Which biaxial strain in the (001) plane gives MnAl4CoNi4 (P4mm) a mean nearest-neighbour distance of 2.4937 Å, within 0.0009 Å? Runs with PBE in VASP settle the question. Calculations are available only at the following settings: 0, +1, +2 and +3 %.

The search begins at +3 %, with a result of 2.5109 Å. Because stretching a crystal usually moves its atoms apart and the value so far is too high, +1 % is the setting to try next. It gives 2.5000 Å.

A straight line through the last two runs reaches the target at about -0.2 %. The nearest available setting, 0 %, gives 2.4934 Å. This is within the tolerance, which ends the search after three runs.